We look for a crystal with a bulk modulus of 296 GPa within 5 GPa among 9 crystals of space group P3. Each candidate gets its own PET-OMAD-S calculation in UPET 0.3.1. The table below lists the mean nearest-neighbour distance for each candidate, taken from earlier calculations.

| candidate | mean nearest-neighbour distance (Å) |
|---|---|
| AlGa4InN6 | 1.9386 |
| Si5Ge7 | 2.3840 |
| Hf4TiTa5Si6 | 2.6216 |
| Hf4Ta5MoSi6 | 2.6210 |
| Hf4Ta5VSi6 | 2.6057 |
| Si3Ge3N8 | 1.7622 |
| Ta3NbV2N6 | 2.0199 |
| Ge7Pb5 | 2.6141 |
| Hf4Ta5NbSi6 | 2.6293 |

For crystals of space group P3, earlier results link a larger mean nearest-neighbour distance mostly to a lower bulk modulus. We pick candidates with this in mind. The first candidate is Hf4Ta5MoSi6, and its bulk modulus comes out as 176 GPa. Since the value is too low, we choose Ta3NbV2N6, with a smaller mean nearest-neighbour distance of 2.0199 Å, and obtain 296 GPa. That matches the target 296 GPa within the tolerance, and the search stops at this crystal after two runs.